Matching a target density of states near the Fermi level among crystals that contain lanthanum

This search looked for a crystal among 12 crystals that contain lanthanum whose density of states near the Fermi level came to 0.693 states/eV per atom within 0.030 states/eV per atom, calculating each candidate in turn with r2SCAN in VASP 6.6.1.

Earlier calculations had already given the volume per atom of every candidate. These values were as follows.

| candidate | volume per atom (Å³) |
|---|---|
| LiLa2Rh2 (P4/mbm) | 23.1 |
| LaNiBN (P4/nmm) | 12.9 |
| La2InRh2 (P4/mbm) | 23.4 |
| La2AlSi (Amm2) | 27.5 |
| La2SnPbO6 (P4/mmm) | 15.3 |
| LaAu3 (P4/mmm) | 22.6 |
| La2Bi (I4/mmm) | 34.3 |
| BaLaNi2S6 (Fm-3m) | 19.4 |
| La2Hg (P6_3/mmc) | 31.6 |
| LaTiO3 (P3m1) | 13.2 |
| LiLaRu2O6 (Imm2) | 11.4 |
| La2InCu2 (P4/mbm) | 24.3 |

For crystals that contain lanthanum, earlier results showed that the density of states near the Fermi level was mostly higher where the volume per atom was larger. The search made use of this.

1. The search started with LiLaRu2O6, for which the result was 0.328 states/eV per atom.
2. A result that low called for a larger volume per atom. The next candidate, BaLaNi2S6, with a volume per atom of 19.4 Å³, gave 0.621 states/eV per atom.
3. A linear estimate through the last two results suggested a volume per atom near 21.4 Å³. The nearest remaining candidate, LaAu3 at 22.6 Å³, yielded 0.396 states/eV per atom.
4. With LaAu3, the result went the wrong way despite the rule of thumb, which showed that the volume per atom alone did not settle the matter. The search was continued. Since the value was below the target, the search moved to a larger volume per atom with La2AlSi, at 27.5 Å³, which gave 0.712 states/eV per atom.

This crystal was the one sought, and no further candidates were examined.